A search was made among 8 crystals of four elements for a band gap of 1.10 eV, within 0.10 eV, with each candidate calculated in turn using HSE06@PBE in GPAW 26.7.0. Structural relaxation had been carried out separately, with rVV10, prior to these calculations. For all candidates, the mean atomic mass was available beforehand. The values are listed below.

<table>
<tr><th>candidate</th><th>structure</th><th>mean atomic mass (u)</th></tr>
<tr><td>NbSn2BiO6</td><td>Pmm2</td><td>63.5</td></tr>
<tr><td>Pt4Se3SO4</td><td>P3m1</td><td>92.8</td></tr>
<tr><td>GeSnI2Br2</td><td>P2/m</td><td>100.8</td></tr>
<tr><td>Ge4NClF4</td><td>Cm</td><td>41.6</td></tr>
<tr><td>AlGaB2N4</td><td>Pmm2</td><td>21.8</td></tr>
<tr><td>Ge4Te2SeS</td><td>Pm</td><td>82.1</td></tr>
<tr><td>SiPb2N2Cl2</td><td>C2/m</td><td>77.3</td></tr>
<tr><td>GeSnSb4S8</td><td>C2/m</td><td>66.8</td></tr>
</table>

Among crystals of four elements, a higher mean atomic mass had been found mostly to go with a smaller band gap in earlier results. The search made use of this trend. Starting with Pt4Se3SO4, the calculation gave 0.67 eV. The value lay below the target, so the search moved to a lower mean atomic mass. For SiPb2N2Cl2, with 77.3 u, the calculation gave 3.01 eV. A linear estimate based on the last two results gave a mean atomic mass of about 90.0 u. The candidate Ge4Te2SeS, with 82.1 u, was closest and resulted in 1.14 eV. The value agreed with the target of 1.10 eV, so this crystal was taken as the one sought.